Runs with PBE+D3(BJ) in VASP were carried out on HfPtS4 (P2/m) to find the biaxial strain in the (100) plane that gives a minimum direct gap of 0.83 eV, within 0.01 eV. Runs are possible at -3.6, -2.4, -1.2 and 0 % and at no other settings.

A first run was made at 0 %, giving 0.92 eV. The first run used an extreme setting and gave too high a value. The search can therefore proceed in one direction only, and -2.4 % is selected next. The result is 0.83 eV. As the target is reached within the tolerance, the search is stopped. Two runs were made in all.